At which strain along [010] under uniaxial stress does the volume per atom of ZnSnO3 (C2/m) come to 12.305 Å³, within 0.009 Å³? We answer this with PBEsol calculations in VASP. Only the settings -2, -1, 0, +1 and +2 % are available for runs.

Starting at -2 % gives 12.177 Å³. The value so far is too low. Since stretching a crystal usually gives it more volume, the next run used -1 %, which gave 12.223 Å³. By a straight line through the last two points, the target lies near +0.8 %. At +1 %, the closest available, the result is 12.309 Å³. This is within tolerance of the target, so the search ends.